We search among 8 crystals of space group Pm-3m that contain carbon for one with a formation energy of -0.5076 eV/atom within 0.0200 eV/atom, computing one candidate at a time with r2SCAN-L in VASP. The following table gives the known mean atomic mass of each candidate:

| candidate | mean atomic mass (u) |
|---|---|
| Zr3TaC4 | 63 |
| HfV3C4 | 47 |
| ZrV3C4 | 37 |
| TaV3C4 | 48 |
| Hf3TaC4 | 96 |
| Ti3TaC4 | 47 |
| NbV3C4 | 37 |
| TaNb3C4 | 63 |

Among crystals of space group Pm-3m that contain carbon, a higher mean atomic mass has mostly gone together with a lower formation energy in earlier results, and the search makes use of this.

We begin with TaNb3C4 and find -0.6626 eV/atom.

Too low. Next comes TaV3C4, with a lower mean atomic mass of 48 u. We obtain -0.5538 eV/atom.

This is too low, so we take a crystal with a lower mean atomic mass next: HfV3C4, whose mean atomic mass is 47 u. It gives -0.5634 eV/atom.

For HfV3C4 the value moves the wrong way. The mean atomic mass guides the search only in part, and we continue. To raise the result, we pick ZrV3C4, whose mean atomic mass is lower at 37 u. The calculation gives -0.5010 eV/atom.

The value meets the target of -0.5076 eV/atom within the tolerance, so this crystal is the one we want.